## AlB3As2N2 (Pmm2): adjusting pressure to reach a chosen volume per atom

Task for AlB3As2N2 (Pmm2): tune the pressure until the volume per atom hits 12.6 Å³, within 0.1 Å³. All runs use rev-vdW-DF2 in VASP. The setup allows runs at 0, 2, 4 and 6 GPa and at no other settings.

We start at 0 GPa and get 13.6 Å³.

The current value is too high. Because pressure lowers the volume per atom, the search continues with 4 GPa and gets 12.6 Å³.

The result falls within the tolerance, and the search ends.